# Crystals of space group P-4m2: selection by maximum zone-centre phonon frequency without LO shift

Calculations with PET-OMat-S in UPET, made for one candidate at a time, are used to identify which of 11 crystals of space group P-4m2 has a maximum zone-centre phonon frequency without LO shift of 499.2 cm⁻¹, within 20.0 cm⁻¹.

Known from earlier calculations, the mean nearest-neighbour distance of the candidates is as follows.

\begin{tabular}{lr}
\hline
candidate & mean nearest-neighbour distance (Å) \\
\hline
AlInAs2N4 & 2.0666 \\
KLiMoN2 & 2.1600 \\
Ca3LaPb8 & 3.1836 \\
Co3Ni3Ru2 & 2.5406 \\
Zr8N5 & 2.2381 \\
NiPd2IrGe2 & 2.4475 \\
Sn2NCl & 2.4000 \\
AlPN2 & 1.9178 \\
Sc2Fe3Ru3C2 & 2.1291 \\
Mn3Co3Ni2N2 & 2.0117 \\
VGeSnC & 2.2287 \\
\hline
\end{tabular}

Previous results show a trend within crystals of space group P-4m2: a larger mean nearest-neighbour distance mostly goes with a lower maximum zone-centre phonon frequency without LO shift. The search uses this to choose.

Calculation begins with AlPN2, which gives 586.4 cm⁻¹. The value is above the target. Moving to a larger mean nearest-neighbour distance, the search turns to AlInAs2N4 (2.0666 Å), which gives 513.0 cm⁻¹. That crystal meets the target of 499.2 cm⁻¹, and the search stops here.